# Which of the sulfur-doped crystals that contain selenium has the wanted change in volume per atom

This page tracks a search among 9 sulfur-doped crystals that contain selenium. The goal is a change in volume per atom of −0.79 %, give or take 0.01 %. Candidates are calculated one by one with GFN1-xTB in tblite. Earlier calculations give the distance to the site's neighbours of each candidate. The table below lists them.

| candidate | crystal structure | defect | mean distance to neighbours (Å) |
|---|---|---|---|
| W3MoSe8 | Pmm2 | S-doped, cell of 24 atoms | 2.4232 |
| ZrSe2 | Pca2_1 | S-doped, cell of 24 atoms | 2.7235 |
| WMo3TeSe7 | Cm | S-doped, cell of 24 atoms | 2.4637 |
| WMo2Se6 | Cm | S-doped, cell of 27 atoms | 2.4338 |
| BeSe | zinc blende | S-doped, cell of 54 atoms | 2.1540 |
| WMoSe4 | Pmma | S-doped, cell of 24 atoms | 2.4451 |
| WSe2 | P6_3/mmc | S-doped, cell of 24 atoms | 2.4220 |
| NbMo3Se8 | Pmm2 | S-doped, cell of 24 atoms | 2.4624 |
| InMo6Se8 | R-3 | S-doped, cell of 30 atoms | 2.4935 |

Among sulfur-doped crystals that contain selenium, a larger distance to the site's neighbours mostly goes with a smaller change in volume per atom. This comes from earlier results. It helps us pick the next candidate.

The search begins with S-doped WMo2Se6, which gives −0.66 %.

Since the value is too high, we look for a larger distance to the site's neighbours. S-doped ZrSe2 has 2.7235 Å. It gives −0.79 %.

This is the crystal the search was after. It took two runs to find it.